Calculations with PET-OMat-S in UPET 0.3.1 determine the transverse speed of sound of 11 crystals of space group R-3m that contain cobalt, one at a time, until one comes to 2.99 km/s, within 0.05 km/s.

The table lists the known mean atomic mass of every candidate.

```
candidate   mean atomic mass (u)
Fe2Co3NiO8                    34
Fe2CoPd                       69
TiAl2Co                       40
Mn2Fe3Co3                     57
CoNiPt2                      127
Al3Co2                        40
Fe6CoPt                       74
Li2TaCo3O8                    36
Co2Ni4Pd                      66
In2Co3Te2                     95
Co3Pb2                       118
```

Among crystals of space group R-3m that contain cobalt, a higher mean atomic mass has mostly gone with a lower transverse speed of sound in earlier results. The search uses this to pick the next candidate.

First, Li2TaCo3O8 is calculated: 3.24 km/s. The target lies below this value, so TiAl2Co, at a higher mean atomic mass of 40 u, is calculated next: 2.96 km/s. This is the crystal sought. The search took two runs.